# Biaxial strain in the (0001) plane needed to reach a target band gap for NaYAsBr (R3m)

Using VASP with HSE06, we look for the biaxial strain in the (0001) plane at which the band gap of NaYAsBr (R3m) comes to 2.63 eV, to within 0.02 eV. Prior to these calculations, LDA was used to relax the structures. Runs are possible only at -2, -1, 0, +1 and +2 %.

A first calculation at 0 % returns 2.72 eV. One point cannot show which way lowers the value, so a second run is made at +1 %: 2.80 eV.

From the last two results, a straight line suggests roughly -1.1 %. The nearest choice is -1 %, which gives 2.62 eV. This falls within the tolerance, so the search for 2.63 eV ends with three runs.